Calculations with PBEsol in the unnamed code were run for BaTiO3 (cubic perovskite) to find the share of Ti replaced by Zr giving a volume per atom of 12.5 Å³, within 0.1 Å³. Runs were limited to 0, 25, 50, 75 and 100 %, and the answer was sought among these settings only.

A first run was made at 50 %. It gave 13.5 Å³.

This came out too high, but one run alone did not show the direction, so a second run followed at 25 %, giving 13.0 Å³.

The result improved but still missed the target, so the search moved further, to 0 %, giving 12.5 Å³.

This met the requirement, and no further runs were made.